This search looks for a crystal with a Young's modulus of 64 GPa, within 7 GPa, among 12 crystals that contain phosphorus. Each candidate in turn gets a SevenNet-0 calculation in SevenNet.

The table below collects the formation energy of the candidates from earlier calculations.

```json
[
  {"candidate": "Mg2SiSnP4", "structure": "I-4", "formation energy (eV/atom)": -0.38},
  {"candidate": "Ga2In3P5", "structure": "R3m", "formation energy (eV/atom)": -0.27},
  {"candidate": "AlGa5Sb5P", "structure": "Cm", "formation energy (eV/atom)": -0.17},
  {"candidate": "EuScMn4P4", "structure": "P2/m", "formation energy (eV/atom)": -0.77},
  {"candidate": "Al4As3P", "structure": "Cm", "formation energy (eV/atom)": -0.53},
  {"candidate": "In6Sb2AsP3", "structure": "Pm", "formation energy (eV/atom)": -0.15},
  {"candidate": "Zn2PBr", "structure": "P-6m2", "formation energy (eV/atom)": -0.21},
  {"candidate": "Al6SbAs4P", "structure": "Cm", "formation energy (eV/atom)": -0.45},
  {"candidate": "B2PN", "structure": "I-42d", "formation energy (eV/atom)": -0.31},
  {"candidate": "Li2TaPO6", "structure": "R-3", "formation energy (eV/atom)": -2.33},
  {"candidate": "Ta2Nb2WMoP6", "structure": "Amm2", "formation energy (eV/atom)": -0.81},
  {"candidate": "Al2Ga4As3P3", "structure": "P-4m2", "formation energy (eV/atom)": -0.46}
]
```

For crystals that contain phosphorus, earlier results indicate that the formation energy and the Young's modulus mostly move in opposite directions. The search therefore picks candidates by their formation energy.

The search begins with In6Sb2AsP3. Its Young's modulus comes out at 41 GPa.

To bring the result up toward the target, we choose a lower formation energy: B2PN with −0.31 eV/atom, giving 211 GPa.

A linear estimate from the last two results points to a formation energy near −0.17 eV/atom. The closest remaining candidate is AlGa5Sb5P, at −0.17 eV/atom, and it yields 47 GPa.

We next calculate Zn2PBr, whose formation energy of −0.21 eV/atom lies nearest to the estimate of about −0.18 eV/atom from a straight line through the last two results. It gives 46 GPa.

The value for Zn2PBr departs from the target instead of approaching it, so the formation energy alone does not guide the search reliably. Further candidates follow. Since the value is too low, the next choice is Ga2In3P5, with a lower formation energy of −0.27 eV/atom. The calculation returns 70 GPa.

This crystal is the one the search looks for, so the search ends here.